Locating the strain along [11-20] under uniaxial stress at which HfTiCN (R3m) reaches a set transverse strain

We search for the strain along [11-20] under uniaxial stress that brings the transverse strain of HfTiCN (R3m) to -0.106 %, allowing 0.020 %, using PBE in CP2K. Calculations can be done at -1, -0.5, +0.5 and +1 % only, which sets the resolution of the answer.

Starting from -1 %, the calculation returns 0.212 %. The current result is too high, and a crystal that is stretched in one direction usually shrinks across it. The search accordingly continues with +0.5 % and obtains -0.101 %. The result is close enough to -0.106 %, and no further runs are needed.